The task was to set the biaxial strain in the (100) plane so that MnFe2Ni5Pt4 (Pmm2) had a strain normal to the plane of −1.249 %, within 0.200 %. Calculations with LDA in the unnamed plane-wave code answered it. The available settings were -2, -1, +1 and +2 %. No others could be used.

First we tried +2 %. That gave −2.457 %. So far the result was too low. It is known that a crystal that is stretched in a plane usually gets thinner across it. That pointed to +1 % as the next setting. The run gave −1.210 %. The run at +1 % gave −1.210 % and met the target. We stopped after two runs. An interpolation between the runs placed exactly −1.249 % at about +1.03 %.